Search among crystals that contain bromine for a crystal with a specified Debye temperature

From 9 crystals that contain bromine, a crystal with a Debye temperature of 141 K, within 6 K, was sought. Each candidate was calculated individually with SevenNet-0 in SevenNet.

The following table gives the mean atomic mass of each candidate, which was available beforehand.

\begin{tabular}{lrr}
\hline
candidate & structure & mean atomic mass (u) \\
\hline
Y4BrCl3O4 & I4mm & 50.49 \\
Zn2PBr & P-6m2 & 60.41 \\
CsCdBr3 & cubic perovskite & 97.01 \\
Cs2CdPbBr3Cl3 & Pmmm & 93.15 \\
Cs2CdPbBrCl5 & Pmmm & 84.26 \\
Sc3C2Br & P-3m1 & 39.80 \\
CsTlBr3 & cubic perovskite & 115.40 \\
Tl2PBr & P4/mmm & 129.91 \\
Na5Br4F & I4/mmm & 45.36 \\
\hline
\end{tabular}

Earlier results for crystals that contain bromine had shown a tendency for those with a higher mean atomic mass to have a lower Debye temperature, and the search made use of this.

1. A first calculation for Sc3C2Br yielded a Debye temperature of 443 K.
2. As the last result was too high, the search moved to a higher mean atomic mass and took CsTlBr3 (115.40 u), giving 119 K.
3. As the last result was too low, the search moved to a lower mean atomic mass and took Cs2CdPbBr3Cl3 (93.15 u), giving 145 K.

With this result, the crystal that was looked for had been found.